Finding the biaxial strain in the (10-10) plane that gives Co4NiSi10 (R-3m) a chosen mean nearest-neighbour distance

Let me now determine at which biaxial strain in the (10-10) plane the mean nearest-neighbour distance of Co4NiSi10 (R-3m) equals 2.272 Å to within 0.003 Å. I calculate it with PET-OMat-S, running UPET 0.3.1. The runs I have available cover -4.5, -3, -1.5 and 0 % and nothing in between.

At 0 % I obtain 2.307 Å. Since the value is too high and stretching a crystal usually moves its atoms apart, I shift to −1.5 %. The result there is 2.290 Å. The linear estimate from the last two runs is about −3.1 %. The nearest setting I can use is −3 %, and there I obtain 2.271 Å. This is near enough to 2.272 Å, and the search is finished.